Calculations with PBEsol in GPAW 26.7.0 are used to find the biaxial strain in the (0001) plane at which the density of SiC (P3m1) matches 3.221 g/cm³, with a tolerance of 0.009 g/cm³. Runs were possible at -1.6, -0.8, 0, +0.8 and +1.6 % only, and the discussion below is confined to these settings.

A first run is made at 0 %, yielding 3.204 g/cm³. At −1.6 %, the calculation gives 3.297 g/cm³. This setting was selected because the preceding value was too low and because stretching a crystal usually lowers its density. The target falls between the values obtained at −1.6 % and at 0 %. A run at −0.8 %, lying between them, yields 3.250 g/cm³. It follows that none of the available settings satisfies the criterion. The target of 3.221 g/cm³ lies between the values obtained at −0.8 % and 0 %, two neighbouring settings, but each deviates by more than the tolerance. The smaller deviation belongs to 0 %, at 3.204 g/cm³. By linear interpolation, the target would be reached at approximately −0.30 %.

For reference, the following table lists every run in the sequence in which it was performed.

```
strain (%)	density (g/cm³)
0	3.204
-1.6	3.297
-0.8	3.250
```